The search covers 15 sheets that contain selenium, with the aim of finding an electron affinity of 4.690 eV (tolerance 0.060 eV). Candidates were calculated one after another with PBE+D3 in CP2K.

For each candidate, the band gap is available from earlier calculations and is given in the following table.

| candidate | form | band gap (eV) |
|---|---|---|
| BiSbSe3 | single layer | 0.657 |
| Sb4Se5S | single layer | 0.988 |
| GaSe | 4 layers | 0.936 |
| In2SeS | 2 layers | 1.099 |
| GeSe2 | single layer | 0.000 |
| Al2SeS | single layer | 2.016 |
| Bi2Se3 | single layer | 0.901 |
| InSe | 2 layers | 0.933 |
| Bi2Se2S | 2 layers | 0.543 |
| InBiSe3 | single layer | 0.660 |
| SnSeS | single layer | 0.913 |
| SnSe2 | 3 layers | 0.638 |
| In2Se3 | single layer | 0.454 |
| BiSbTe2Se | 2 layers | 0.484 |
| Sb2Se3 | 2 layers | 0.314 |

Earlier results for sheets that contain selenium show that those with a larger band gap mostly have a smaller electron affinity. This trend guided the choice of candidates. Starting with GeSe2, the electron affinity comes out as 6.000 eV. Too high. Moving to a larger band gap, the next candidate is In2SeS (1.099 eV), which yields 4.636 eV. The result matches the target of 4.690 eV within the tolerance, so this is the crystal sought.